Goal: among 11 crystals that contain scandium, a crystal with a maximum zone-centre phonon frequency without LO shift of 399.54 cm⁻¹ (within 20.00 cm⁻¹). Each candidate was run singly with PBE in CP2K.

Known from previous calculations, the mean nearest-neighbour distance of the candidates was as follows.

```
candidate           mean nearest-neighbour distance (Å)
ScGaAu2Se4 (P-3m1)                                 2.50
ScInSe3 (P6_3/mmc)                                 2.69
ScPb2SbO6 (Fm-3m)                                  2.21
Sc2CS (R3m)                                        2.22
Sc2PdPtBi2 (R3m)                                   2.82
ScIrSi3 (I4mm)                                     2.45
LiScTeS (Pmm2)                                     2.52
ScNbC2 (P4/mmm)                                    2.25
RbScZnN2 (P-4m2)                                   2.32
Sc2GeTe4 (I-4m2)                                   2.92
YSc2GaN4 (I4/mmm)                                  2.20
```

For crystals that contain scandium, earlier results showed mean nearest-neighbour distance and maximum zone-centre phonon frequency without LO shift moving in opposite directions: where the mean nearest-neighbour distance was larger, the maximum zone-centre phonon frequency without LO shift was mostly lower. The candidates were chosen accordingly.

1. Run 1 was on ScPb2SbO6. The maximum zone-centre phonon frequency without LO shift came to 732.18 cm⁻¹.
2. To bring the value down toward the target, a larger mean nearest-neighbour distance was tried: ScInSe3, at 2.69 Å, which gave 295.12 cm⁻¹.
3. Fitting a straight line to the last two results pointed to a mean nearest-neighbour distance of about 2.58 Å. Next was LiScTeS, with 2.52 Å, the nearest available. Result: 385.93 cm⁻¹.

The value fell within the tolerance, so the search ended with this crystal.